Matching a set effective hole mass within a group of crystals that contain molybdenum

This search covers 11 crystals that contain molybdenum. The goal is an effective hole mass of 0.97 mₑ, within 0.02 mₑ. Candidates are calculated one at a time with rev-vdW-DF2 in CP2K. Structure relaxation was done separately, with PBE+D3(BJ). Earlier calculations give the minimum direct gap of every candidate. These values are listed below.

\begin{tabular}{lrr}
\hline
candidate & structure & minimum direct gap (eV) \\
\hline
W3MoS8 & Pmm2 & 1.455 \\
W2MoSe2S4 & Cm & 1.444 \\
NbReMo2S8 & Pm & 0.920 \\
WMoSe2S2 & P-6m2 & 0.665 \\
WMoTe4 & Cm & 0.948 \\
W3MoSe2S6 & Cm & 1.377 \\
MoSe2 & R3m & 1.552 \\
Mo5Te3Se7 & Cm & 1.226 \\
W3MoSe6S2 & P3m1 & 1.175 \\
W3MoTe4Se4 & Pmm2 & 0.891 \\
W2MoSeS5 & Cm & 1.454 \\
\hline
\end{tabular}

Among crystals that contain molybdenum, a larger minimum direct gap mostly goes with a smaller effective hole mass. This is known from earlier results. It guides the choice of candidates.

W3MoTe4Se4 is calculated first. Its effective hole mass is 1.08 mₑ. Too high. We move to a larger minimum direct gap and choose WMoTe4 (0.948 eV). The result is 1.30 mₑ. Here the rule of thumb does not hold. The result for WMoTe4 went the wrong way. The minimum direct gap is not the only thing that counts. We try further candidates. We are above the target. Next is W2MoSe2S4, with a larger minimum direct gap of 1.444 eV. Its result is 0.68 mₑ. By a straight line through the last two results, we need a minimum direct gap of about 1.212 eV. Mo5Te3Se7 has 1.226 eV, the nearest value left. Its result is 0.97 mₑ. This crystal meets the tolerance. The search ends after four runs.